Worked example: choosing from crystals of space group Pm by formation energy

Here we search 11 crystals of space group Pm for a formation energy of −0.49 eV/atom, allowing 0.02 eV/atom either way. Every calculation is an r2SCAN run in VASP, made for one candidate before moving on. The following table lists the mean nearest-neighbour distance of the candidates, as found in earlier calculations.

| candidate | mean nearest-neighbour distance (Å) |
|---|---|
| Al3GaAs2P2 | 2.3867 |
| Co3NiGe2 | 2.3648 |
| Nb2SbAsO10 | 1.8641 |
| ScAlGa4In2As8 | 2.4867 |
| InAg | 2.8843 |
| Al3GaSb4 | 2.6674 |
| MgHg3Te4 | 2.8220 |
| Ta5Pt3Si8 | 2.4794 |
| GaInB2N4 | 1.6203 |
| Ni3IrSi4 | 2.3046 |
| Al4In6As2P7N | 2.3767 |

In earlier results for crystals of space group Pm, those with a larger mean nearest-neighbour distance have mostly had a higher formation energy, so we choose candidates with this in mind. Starting with InAg, the calculation gives −0.01 eV/atom. To bring the value down, we move to ScAlGa4In2As8, whose mean nearest-neighbour distance of 2.4867 Å is smaller. Its result is −0.49 eV/atom. With this result we have found the crystal sought, and the search ends.